# Search among crystals that contain manganese for a given maximum atomic spin moment

Using r2SCAN in GPAW 26.7.0, the maximum atomic spin moment is calculated for candidates from 11 crystals that contain manganese in turn until one lies within 0.050 μB of 4.173 μB. Earlier calculations give the volume per atom for every candidate, as shown in the following table.

| candidate | volume per atom (Å³) |
|---|---|
| MnCdS2 (Cm) | 23.4 |
| MnCo (CsCl type) | 11.5 |
| Ba2MnMoO6 (Fm-3m) | 13.8 |
| MgMn4S6 (R-3) | 17.7 |
| Mn2AlCo4Ge (P4/mmm) | 11.5 |
| MgMn (CsCl type) | 17.7 |
| MnPtBi (P4_2/mmc) | 22.3 |
| MnInCu2 (Heusler) | 14.7 |
| MnSb (NiAs type) | 21.5 |
| MnGa4Ir3 (Im-3m) | 13.9 |
| MnPtSn (P4_2/mmc) | 20.3 |

Earlier results for crystals that contain manganese show that those with a larger volume per atom mostly have a larger maximum atomic spin moment. This guides the choice of the next candidate. The search starts with MgMn, which gives 3.993 μB. Since the value is below the target, a crystal with a larger volume per atom is chosen next. This is MnPtSn (20.3 Å³), which gives 4.143 μB. This is within the tolerance. The search ends after two runs with this crystal.